The question here is at which share of Se replaced by Te the formation energy of PdSe2 (Pa-3) reaches -0.324 eV/atom, within 0.001 eV/atom. It is answered with PBEsol calculations in VASP 6.6.1. For this question the available runs cover 0, 25, 50, 87.5 and 100 % only.

The first run, at 0 %, gives -0.300 eV/atom. Too high at the extreme setting, so the next run moves inward. At 50 % the result is -0.323 eV/atom. This meets the target of -0.324 eV/atom within the tolerance, and the search is complete.